Among 10 films with (100) faces, we look for one whose ionisation energy lies within 0.10 eV of 5.43 eV. The calculations use GPAW at the RPBE level, one candidate at a time. Before these calculations, all structures had been relaxed with PBEsol.

Each candidate's band gap has already been calculated. The values are summarised in the table below.

| candidate | crystal structure | film | band gap (eV) |
|---|---|---|---|
| In2SeS(100) | Pmn2_1 | 4.0 Å | 1.34 |
| Al3GaO6(100) | – | 12 Å, Ga at the surface | 3.83 |
| MgTe3(100) | P-42_1m | 3.9 Å | 1.02 |
| SiO2(100) | Pna2_1 | 10.2 Å | 2.44 |
| Al5As2P3(100) | Imm2 | 7.9 Å | 1.35 |
| Zn6TeSe3S2(100) | C2 | 11.9 Å | 1.85 |
| Si5Ge2C3(100) | C2 | 15.3 Å | 0.42 |
| TaNO(100) | C2/m | 18.6 Å | 2.09 |
| GeSnO4(100) | Cmmm | 9.7 Å | 0.61 |
| ZrO2(100) | – | 8 Å, O at the surface | 3.72 |

The choice of candidate is guided by earlier results for films with (100) faces: in these, the band gap and ionisation energy mostly rise together, so a larger band gap points to a higher ionisation energy.

1. The calculation for Al5As2P3(100), the first candidate, yields an ionisation energy of 5.55 eV.
2. Too high. The next choice is In2SeS(100), whose band gap of 1.34 eV is smaller, and it yields 5.36 eV.

This crystal meets the target of 5.43 eV, which concludes the search after two runs.